Our task concerns TiMoN2 (P-6m2). We look for the thickness of a film with (11-20) faces at which its mean nearest-neighbour distance is 2.027 Å, within 0.004 Å. The calculations use PET-OMAD-S and run in UPET 0.3.1. Keep in mind that only a few settings are available. They are 4.3, 5.7, 7.2 and 8.6 Å.

Let us start with 5.7 Å. The result is 2.008 Å. The target is higher than this. With only one run, the direction is unknown. So we also calculate at 8.6 Å, which yields 2.040 Å. The target lies between the results at 5.7 Å and 8.6 Å. So we try 7.2 Å, which lies between them. It gives 2.029 Å. The result is close enough to the target of 2.027 Å. We can stop the search now.